For SrF2 (fluorite), the band gap depends on the pressure. Runs with PBE in GPAW find the pressure that gives 7.7 eV, within 0.1 eV. The available settings are 0, 5, 10, 15 and 20 GPa. No other setting can be run.

Run 1 is at 10 GPa. It gives 7.4 eV.
The value is too low. One run does not show the direction. A second run at 20 GPa gives 7.9 eV.
The last two runs define a straight line. It meets the target near 16.0 GPa. The closest setting is 15 GPa, which gives 7.7 eV.
This lies within the tolerance. The search is complete after three runs.